The target was a strain normal to the plane of 2.493 % for HfTiSi2 (P2_1/m), within 0.200 %, reached by varying the biaxial strain in the (001) plane. The calculations used CHGNet 0.3.0 in the chgnet package. Runs were possible only at -1.6, -0.8, +0.8 and +1.6 %.

The first run, at +0.8 %, gave -1.089 %. The value so far was too low. Since a crystal that is stretched in a plane usually gets thinner across it, the next run used -1.6 %, which gave 2.436 %. As this lay within the tolerance, the search stopped here, having used two runs.